The maximum atomic spin moment of crystals of space group Pnma: picking a crystal that meets a target

The task: among 14 crystals of space group Pnma, find one with a maximum atomic spin moment of 4.02 μB, give or take 0.20 μB. Each candidate is calculated separately with PBE+U, using VASP.

For each candidate, the volume per atom is known from earlier calculations and is shown in the table.

\begin{tabular}{lr}
\hline
candidate & volume per atom (Å³) \\
\hline
CrAgAuO4 & 17.0 \\
CrSO3F & 15.4 \\
CsGdF4 & 17.3 \\
YNiO3 & 10.9 \\
EuInIr & 23.6 \\
GdZnPt & 20.3 \\
CrAsO4 & 11.9 \\
GdCo2Sn4 & 20.2 \\
EuMgAg & 27.4 \\
EuSc2PtSi3 & 19.0 \\
TiMnAgO4 & 12.4 \\
GdWC2 & 13.4 \\
EuCuP2 & 19.3 \\
CoTeO3 & 12.3 \\
\hline
\end{tabular}

This trend holds for crystals of space group Pnma in earlier results: a larger volume per atom mostly comes with a larger maximum atomic spin moment. It helps us decide which candidate to try. First up is CrSO3F, with a result of 4.39 μB. That's above the target. Next is GdWC2, whose volume per atom is smaller at 13.4 Å³, and it gives 6.88 μB. So GdWC2 did not behave as the rule of thumb predicts. The volume per atom does not tell the whole story, but we continue the search. Since the result exceeds the target, the next candidate has a smaller volume per atom. This is CrAsO4 (11.9 Å³), which gives 2.94 μB. Using a linear estimate through the last two points, we aim for a volume per atom of about 12.3 Å³. That leads us to CoTeO3, with 12.3 Å³, and the result is 2.73 μB. Contrary to what we expected, CoTeO3 is further from the target. Clearly, more than the volume per atom matters. Being below the target, the result points to a larger volume per atom. For TiMnAgO4 (volume per atom 12.4 Å³), the calculation gave 3.93 μB. The result is close enough, so the search can stop here with this crystal.